A longitudinal speed of sound of 6.133 km/s, to within 0.100 km/s, is sought among 9 crystals of three elements. Each candidate in turn is calculated with PBE+D4 in VASP 6.6.1. The following table lists the mean nearest-neighbour distance of the candidates, drawn from calculations carried out earlier.

```
candidate  structure  mean nearest-neighbour distance (Å)
Al5AuS8        F-43m                                 2.34
Li2MgO2        P-3m1                                 1.96
GaAlSb2        P-4m2                                 2.66
Ba4TeSe3       Pm-3m                                 3.35
InAlSb2        P-4m2                                 2.71
AlIn3P4        P-43m                                 2.44
Al3InP4        P-43m                                 2.39
AlInP2         P-4m2                                 2.42
GaInP2         P-4m2                                 2.42
```

Earlier results for crystals of three elements show that those with a larger mean nearest-neighbour distance mostly have a lower longitudinal speed of sound. This trend, which holds for crystals of three elements, guides the choice of candidates.

For AlInP2, the first candidate, the longitudinal speed of sound comes out at 5.866 km/s. That falls short, so the next candidate is Al5AuS8, with a smaller mean nearest-neighbour distance of 2.34 Å. The calculation gives 6.108 km/s. The search therefore ends here, after two runs, with this crystal as the answer.